Among 11 crystals of space group Pnma, one is sought whose mean nearest-neighbour distance lies within 0.02 Å of 2.88 Å. The mean nearest-neighbour distance is obtained candidate by candidate from PET-MAD-S 1.6 calculations in UPET. For all candidates the mean atomic mass is available in advance:

```
candidate  mean atomic mass (u)
CuSbS2                    62.36
ZrGe                      81.93
CoMoB                     55.23
MoAs                      85.44
NaNbO3                    32.78
Pd3P                      87.56
BiSeI                    138.28
BaH2                      46.45
MoSiGe                    65.55
Zr2N2O                    45.29
La2S2O                    71.59
```

In earlier results for crystals of space group Pnma, those with a higher mean atomic mass have mostly shown a larger mean nearest-neighbour distance. The search makes use of this. The search begins with MoSiGe, which gives 2.54 Å. The result falls short of the target. The next candidate is therefore Pd3P, whose mean atomic mass is higher at 87.56 u, and it yields 2.33 Å. The value for Pd3P departs from the target rather than approaching it, so the mean atomic mass is only a partial guide. With the result below the target, BiSeI follows, having a mean atomic mass of 138.28 u, which is higher. Its result is 2.89 Å. That result is within the tolerance, and this crystal is therefore the one sought.